For Hf2TiCrN4 (Pmm2), we seek the biaxial strain in the (100) plane that brings the strain normal to the plane to 0.5 %, allowing a deviation of 0.1 %. The values come from VASP calculations with PBEsol. Calculations are available at -1.6, -0.8, +0.8 and +1.6 % and at no other settings.

The search opens with a run at -1.6 %, which gives 1.0 %.

It is known that a crystal that is stretched in a plane usually gets thinner across it. Given a value that is too high, the search turns to -0.8 %, where the result is 0.5 %. With this result inside the tolerance, the search stops here, having taken two runs.